### Matching a wanted volume per atom among crystals that contain oxygen

Here the aim is to find, among 13 crystals that contain oxygen, one with a volume per atom of 12.519 Å³, within 0.200 Å³. The calculations use vdW-DF-C09 in SIESTA 5.4.2 and cover one candidate at a time.

The table lists each candidate with its mean atomic mass, which is already known.

```
candidate,mean atomic mass (u)
Re3MoO12 (P4/mmm),52.91
KLi2AuO2 (I4mm),46.99
AgIO4 (I-42m),49.79
BaSnO3 (cubic perovskite),60.81
Al2O3 (P3_121),20.39
Sr2ZnWO6 (P2_1/c),52.05
ScTaGe2O6 (Fm-3m),46.72
SrCaTiSnO6 (Pmmm),39.03
Ba2CuSb2O6 (I4/mmm),61.61
MgSn3O4 (I4mm),55.55
ZrO2 (P2_1/c),41.07
NaNbO3 (R3c),32.78
Ba2ZrNbO6 (P4/mmm),55.48
```

The choice is guided by earlier results. For crystals that contain oxygen, those with a higher mean atomic mass mostly show a larger volume per atom.

1. The search starts with NaNbO3. It gives 11.949 Å³.
2. The result is too low. The next candidate is SrCaTiSnO6, with a higher mean atomic mass of 39.03 u. It gives 12.562 Å³.

This crystal is the one sought. The search took two runs.